The biaxial strain in the (001) plane at which the minimum direct gap of HfTiO4 (I-4m2) reaches 2.627 eV, within 0.006 eV, is determined from calculations with RPBE in Quantum ESPRESSO. The crystal structures were relaxed beforehand with LDA. Runs are possible at 0, +0.8, +1.6 and +2.4 % only, and no other settings were considered.

Starting at 0 %, the calculation yields 2.678 eV. With the first run placed at the extreme setting and its value too high, all remaining candidates lay on one side. Of these, +0.8 % was calculated next and yielded 2.638 eV. Since the last step was in the right direction but insufficient, the setting is moved on to +1.6 %, giving 2.607 eV. The target of 2.627 eV lies between the results for +0.8 % and +1.6 %, which are neighbouring settings, but neither result is within the tolerance. The closest is +0.8 %, with 2.638 eV. Linear interpolation between the two results reaches the target at about +1.08 %.

All runs described above are listed in the following table in the order in which they were performed.

| strain (%) | minimum direct gap (eV) |
|---|---|
| 0 | 2.678 |
| 0.8 | 2.638 |
| 1.6 | 2.607 |